**Tuning the volume per atom of ScGaN2 (P4/mmm) by strain along [100] under uniaxial stress**

Target: a volume per atom of 10.311 Å³ for ScGaN2 (P4/mmm), within 0.010 Å³. Variable: strain along [100] under uniaxial stress. Method: PET-OMAD-S in UPET 0.3.1. The set of possible settings is fixed. It consists of -2.4, -1.6, -0.8 and 0 %.

The first run is at −1.6 %. It gives 10.334 Å³.

Because stretching a crystal usually gives it more volume and the current value is too high, the next setting to try is −2.4 %. This yields 10.281 Å³.

The target of 10.311 Å³ sits between two neighbouring settings, −2.4 % and −1.6 %. Neither result is within the tolerance. The best available choice is −1.6 %, which gives 10.334 Å³. A linear estimate places the target at about −1.95 %.